Which of 10 crystals of space group C2 has a minimum direct gap of 1.650 eV, within 0.040 eV? We calculate the minimum direct gap with PBEsol in the unnamed code, one candidate at a time.

Earlier calculations give the formation energy for every candidate, as shown in the following table.

| candidate | formation energy (eV/atom) |
|---|---|
| Cs2Ag2SiGeO6 | -1.563 |
| HfSi5Ge6 | 0.183 |
| Si4Ge | 0.006 |
| Al3InSb2As2 | -0.228 |
| NaLiIn4Ag2S8 | -0.668 |
| Zn3Si2GeP6 | -0.247 |
| ZnCd2S3 | -0.698 |
| Al2In2S5O | -0.991 |
| AlPSe2S2 | -0.467 |
| GeC3O8 | -1.132 |

The choice of candidate is guided by earlier results for crystals of space group C2, in which a higher formation energy mostly came with a smaller minimum direct gap.

For Zn3Si2GeP6, the first candidate, the calculated minimum direct gap is 0.629 eV. The value lies below the target. We therefore choose a crystal with a lower formation energy, namely ZnCd2S3 (-0.698 eV/atom), which gives 1.253 eV. The linear estimate from the last two results is a formation energy of about -0.985 eV/atom. The closest remaining candidate is Al2In2S5O, with -0.991 eV/atom, and it yields 0.734 eV. The result for Al2In2S5O went the wrong way, despite the rule of thumb. The formation energy alone does not settle the question, so we keep searching. Since the result is below the target, we look for a lower formation energy. Cs2Ag2SiGeO6, at -1.563 eV/atom, gives 1.623 eV. With a result this close to 1.650 eV, this crystal is the answer, found after four runs.